There are 12 crystals of space group R3 that contain silicon to choose from. We look for one with a mean nearest-neighbour distance of 2.38 Å, within 0.02 Å, calculating one candidate at a time with MACE-MPA-0 in MACE.

For each candidate, the mean atomic mass is known in advance, as listed below.

```
candidate   mean atomic mass (u)
MgCdSiGeO6                 33.34
Pd3PtSi4                   78.34
Mg2ZrSiO6                  26.39
Zn2SiSnO6                  37.35
SiGe4Sn3                   84.34
Fe4SiGe3                   58.67
MnCr3Si4                   40.41
Os4Si3Ge                  114.73
Ru8SiGe7                   84.07
Ni3PtSi4                   60.44
ZrZn2SiO6                  34.61
HfZn2SiO6                  43.33
```

The choice is guided by a trend seen in earlier results for crystals of space group R3 that contain silicon. In these, the mean nearest-neighbour distance is mostly larger where the mean atomic mass is higher. The search starts with HfZn2SiO6. The result is 1.88 Å. Since the value is too low, the next candidate should have a higher mean atomic mass. For SiGe4Sn3 (84.34 u), the result is 2.56 Å. A straight line through the last two results puts the target at a mean atomic mass of about 73.48 u. Among the remaining candidates, Pd3PtSi4 comes nearest with 78.34 u, and it gives 2.49 Å. By a linear estimate from the last two results, the target corresponds to a mean atomic mass near 68.91 u. The closest remaining candidate is Ni3PtSi4 (60.44 u), which yields 2.37 Å. This lies within the tolerance. This crystal is the one that was sought.